**Target minimum direct gap of HfSeS (single layer): scan over strain along a shortest lattice vector under uniaxial stress**

Calculations with PBE in CP2K were used to find the strain along a shortest lattice vector under uniaxial stress giving HfSeS (single layer) a minimum direct gap of 1.544 eV, within 0.020 eV. Only the settings 0, +0.8, +1.6 and +3.2 % were available for the runs.

The run at 0 % came first and gave 1.698 eV. After the first run at an extreme setting gave a value that was too high, the search was limited to settings on one side. The result for +0.8 % was 1.641 eV. A straight line through the last two runs reached the target at about +2.16 %. The nearest setting available, +1.6 %, gave 1.587 eV. The direction was right but the step too short. The next run, at +3.2 %, gave 1.485 eV. The search stopped here with no setting inside the tolerance. The target, 1.544 eV, lay between the results of the adjacent settings +1.6 % and +3.2 %, and neither was within the tolerance. Of the two, +1.6 % was closer, with 1.587 eV. A straight line between the results met the target at about +2.27 %.